# Dependence of the maximum zone-centre phonon frequency without LO shift of In6As5P (P3m1) on the biaxial strain in the (0001) plane

Calculations with PET-OMAD-S, performed in UPET, are used to find the biaxial strain in the (0001) plane at which In6As5P (P3m1) has a maximum zone-centre phonon frequency without LO shift of 314.98 cm⁻¹, allowing a deviation of 0.70 cm⁻¹. Calculations are available only at the settings -2.4, -1.2, 0, +1.2 and +2.4 %.

The first run, at 0 %, gives 309.95 cm⁻¹. The first result falls short of the target. To learn which way the value changes, a second run is made at +1.2 %, and it yields 306.78 cm⁻¹.

A straight line through the last two runs reaches the target at about −1.9 %. The nearest available setting is −2.4 %, which gives 317.36 cm⁻¹. The last two results, joined by a straight line, point to about −1.6 %. Since the nearest available setting is −1.2 %, the next run is made there. It gives 314.71 cm⁻¹. This meets the target of 314.98 cm⁻¹ within the tolerance, and the search concludes after four runs.